Screening of crystals of three elements for a target maximum atomic spin moment

The task is to find, among 10 crystals of three elements, one with a maximum atomic spin moment of 2.6 μB within 0.2 μB. Candidates are calculated one by one with PBE+U in VASP.

The following table lists the volume per atom for every candidate, taken from earlier calculations.

| candidate | structure | volume per atom (Å³) |
|---|---|---|
| EuGaRh2 | P6_3/mmc | 18.5 |
| Ca2Co2O5 | Cc | 12.4 |
| NiSb2O4 | P4_2/mbc | 15.6 |
| Mn3B2O6 | Pnnm | 10.8 |
| Al2CoO4 | spinel | 9.8 |
| LaGdP10 | P2_1/m | 21.6 |
| VS2O6 | P2_1/c | 15.1 |
| Gd3Os2Ge3 | Cmcm | 20.9 |
| V2CoO4 | I4_1/amd | 11.2 |
| Mn2TeO4 | P2_1/c | 15.4 |

For crystals of three elements, earlier results link a larger volume per atom to a larger maximum atomic spin moment in most cases. The choice of the next candidate follows this trend.

The search starts with EuGaRh2, which gives 6.7 μB. Since the value lies above the target, Mn3B2O6 is chosen next for its smaller volume per atom of 10.8 Å³. It yields 4.6 μB. The result is too high. A crystal with a smaller volume per atom follows, Al2CoO4 at 9.8 Å³, and gives 2.7 μB. The result lies within the tolerance, so this crystal is the one sought. The search took three runs.